# Finding the pressure that gives Ba2SrO3 (Cmcm) a chosen lattice parameter a

Using TM in VASP, we search for the pressure that gives Ba2SrO3 (Cmcm) a lattice parameter a of 11.05 Å, within 0.01 Å. The choice is limited to 0, 1.5, 3, 4.5 and 6 GPa, because runs were possible only at these settings.

Starting at 4.5 GPa gives a value of 10.99 Å.

Up to this point the value was too low. It is known that pressure usually shortens the lattice parameters, so the search moved to 3 GPa and obtained 11.05 Å.

This is within the tolerance, so the search ended after two runs.